## Searching among crystals of the NiAs type for a chosen Grüneisen parameter

The question here is which of 13 crystals of the NiAs type has a Grüneisen parameter of 2.10, within 0.02. The Grüneisen parameter is calculated with PBEsol in VASP, one candidate at a time. The table below lists the Debye temperature of each candidate, taken from earlier calculations.

```
candidate,elastic Debye temperature (K)
PtSb,205
PtPb,182
CuSn,276
AlRh,431
AlAg,279
NiAs,360
MoP,624
BaO,267
VAs,481
NiSe,274
AlRu,421
PtBi,177
CoSb,376
```

Since earlier results for crystals of the NiAs type show that a higher Debye temperature mostly goes with a smaller Grüneisen parameter, this trend serves as a guide in the search. We begin with VAs, which gives 1.59. Being below the target, this points to a lower Debye temperature, so we try PtBi at 177 K. It yields 2.10. This is the crystal that was sought, so the search ends here.